We need the biaxial strain in the (001) plane that brings the strain normal to the plane of GaSb (zinc blende) to 1.602 %, within 0.200 %. Runs are made with mBEEF in VASP. The run grid is fixed at -2, -1, +1 and +2 %. Points between these settings cannot be run.

First run, at +1 %: -0.934 %.

Current result: too low. From physics, a crystal that is stretched in a plane usually gets thinner across it. So the search moves to -2 %. Result: 1.611 %.

The result is close enough to 1.602 %. The search ends here, after two runs.